At which share of Rb replaced by K does the band gap of Rb2NiO2 (I4/mmm) come to 1.17 eV, to within 0.01 eV? This question is addressed through PBE calculations carried out in CP2K 2026.2. Only the settings 0, 25, 50, 75 and 100 % are open to calculation in the present work.

The initial run was made at 25 % and produced 1.12 eV. As the value is too low and the direction of the dependence is not yet known, a second run followed at 75 %, with the result 1.03 eV. The last step went in the wrong direction, so the next run was made on the other side, at 0 %. It gave 1.17 eV. The result is within the tolerance, so no further runs are required.